Calculations with PBE in GPAW determine the biaxial strain in the (110) plane at which the volume per atom of ZnCu2O4 (I4_1/amd) comes to 11.887 Å³, within 0.020 Å³. Runs are available only at -1, 0, +1 and +2 %.

Starting at 0 % gives a value of 11.662 Å³. So far the value was too low. The next setting, +2 %, lies on the side indicated by the fact that stretching a crystal usually gives it more volume. Its result was 11.881 Å³. This meets the target of 11.887 Å³ within the tolerance, and the search stops after two runs.